Our task is to find, among 9 crystals that contain tantalum, a crystal whose formation energy is -2.5822 eV/atom, within 0.1000 eV/atom. We use PBE in VASP and calculate one candidate after another.

Each candidate's mean nearest-neighbour distance is known from earlier calculations, as shown in this table:

\begin{tabular}{lrr}
\hline
candidate & structure & mean nearest-neighbour distance (Å) \\
\hline
TaNbV2O10 & Pm & 1.7883 \\
TaW3N4 & Amm2 & 2.2047 \\
TaAl2Cu & I4/mmm & 2.6927 \\
LiTaN2 & R-3m & 1.9288 \\
Ta3Ge2PbC2 & Cmm2 & 2.2709 \\
ZrTi2Ta2Si5 & R3m & 2.5720 \\
TaAl12 & Im-3 & 2.7772 \\
Sr2TaRuO6 & P4/mmm & 2.1340 \\
TaNbGa6 & Cmme & 2.7037 \\
\hline
\end{tabular}

We can use a trend seen in earlier results for crystals that contain tantalum. Those with a larger mean nearest-neighbour distance mostly have a higher formation energy, which tells us where to look. Our first candidate, TaW3N4, gives -0.3490 eV/atom. That is too high, so next we try a crystal with a smaller mean nearest-neighbour distance: TaNbV2O10, whose mean nearest-neighbour distance is 1.7883 Å. It gives -2.5166 eV/atom. This crystal meets the target of -2.5822 eV/atom, so no more candidates need to be checked. In total the search took two runs.